This search covers 11 germanium-doped crystals. The target substitution energy is 4.2 eV, with a tolerance of 0.1 eV. One candidate at a time is calculated with PET-OMat-S, using UPET 0.3.1.

The distance to the site's neighbours of every candidate is known from earlier calculations. It is shown below.

| candidate | crystal structure | defect | mean distance to neighbours (Å) |
|---|---|---|---|
| Ga4AsN3 | P-43m | Ge-doped, cell of 32 atoms | 2.0614 |
| Ta2AlC | P6_3/mmc | Ge-doped, cell of 32 atoms | 2.9769 |
| MgSiP2 | I-42d | Ge-doped, cell of 40 atoms | 2.3552 |
| InBP2 | P-4m2 | Ge-doped, cell of 32 atoms | 2.3764 |
| Li3BN2 | P4_2/mnm | Ge-doped, cell of 24 atoms | 1.7682 |
| TiV3Al2C2 | P3m1 | Ge-doped, cell of 32 atoms | 2.8315 |
| CdAg2SiS4 | Pmn2_1 | Ge-doped, cell of 32 atoms | 2.2558 |
| Al3Ag | C2/m | Ge-doped, cell of 36 atoms | 2.9088 |
| Al5Mo | P6_322 | Ge-doped, cell of 36 atoms | 2.7995 |
| NiSi2 | fluorite | Ge-doped, cell of 24 atoms | 2.4016 |
| Al2O3 | C2/m | Ge-doped, cell of 60 atoms | 1.7787 |

We use a rule from earlier results for germanium-doped crystals. In these crystals, the substitution energy mostly falls as the distance to the site's neighbours rises. So a larger distance to the site's neighbours points to a lower substitution energy.

1. First, Ge-doped NiSi2 is calculated. Its substitution energy is 0.4 eV.
2. The value lies below the target. So the next candidate should have a smaller distance to the site's neighbours. We take Ge-doped Li3BN2, whose distance to the site's neighbours is 1.7682 Å. The result is 4.3 eV.

The value meets the target of 4.2 eV. The search ends with this crystal.